The task here is to find the pressure at which CdTe (zinc blende) has a band gap of 0.985 eV, allowing 0.020 eV either way. The calculations use AM05 in SIESTA 5.4.2. I can only run the calculation at the following settings: 0, 1, 2, 3 and 4 GPa.

My first run is at 2 GPa. The result is 0.908 eV. The value is too low. With only one run I cannot tell in which direction to move, so I try 3 GPa next and obtain 0.984 eV. This is within the tolerance, so the search ends here.